A crystal with a transverse speed of sound of 2.854 km/s within 0.080 km/s is sought among 9 crystals of four elements. The calculations, performed one candidate at a time, employ MACE-MPA-0+D3(BJ) in MACE. For each candidate, the volume per atom has been determined in earlier calculations. These values are collected below.

| candidate | volume per atom (Å³) |
|---|---|
| MgZnCd2Te4 (Cm) | 33.0 |
| Bi2Sb2Te5S (C2/m) | 31.6 |
| Al2Ga3InAs6 (C222) | 23.8 |
| Sr2YFeO6 (Fm-3m) | 13.3 |
| Cs2MgS2O6 (R-3m) | 16.8 |
| TiVP4O14 (P1) | 13.1 |
| Mg4TiSiO8 (F-43m) | 10.1 |
| AlGa2InS6 (Cm) | 20.1 |
| TiZn2GeO6 (R3) | 10.3 |

Earlier results for crystals of four elements show that those with a larger volume per atom mostly have a lower transverse speed of sound. This tendency guides the choice of candidates.

The initial candidate, MgZnCd2Te4, returns a transverse speed of sound of 1.550 km/s. The value lies below the target. The next candidate, AlGa2InS6, has a smaller volume per atom of 20.1 Å³ and gives 2.835 km/s. Its result meets the target of 2.854 km/s, so this is the crystal that was looked for.